Aim of these runs: find the share of Pt replaced by Pd at which the transverse speed of sound of YbPt5 (P6/mmm) comes to 1.98 km/s within 0.01 km/s. Method: SevenNet-0, program: SevenNet 0.13.0. Runs are possible at 20, 60, 80 and 100 % only, so I have to work with those points.

Run 1, at 60 %, gives 1.90 km/s. That is too low, and one run does not tell me which way to move, so I try 20 % next. It gives 1.78 km/s. Drawing a straight line through the last two results, I expect the target near 87 %. I run the closest setting, 80 %, and get 1.93 km/s. The value moved toward the target without reaching it, so I continue to 100 % and get 1.98 km/s. Close enough to 1.98 km/s. I stop the search after four runs.